I want to know at which share of Ge replaced by Sn the volume per atom of Ge3N4 (P6_3/m) comes to 16.57 Å³, within 0.20 Å³. To find out, I run PET-MAD-S 1.6+D3(BJ) calculations in UPET. For this question, I am limited to 0, 33.3, 66.7, 83.3 and 100 %.

At 33.3 % the calculation gives 13.63 Å³. That is too low, and a single run does not tell me which way to go, so I make a second run at 83.3 %. It gives 15.67 Å³. Going in the same direction, I try 100 % next, since the last step did not go far enough. It gives 16.60 Å³. This result lies within the tolerance of the target value, so no further run is needed.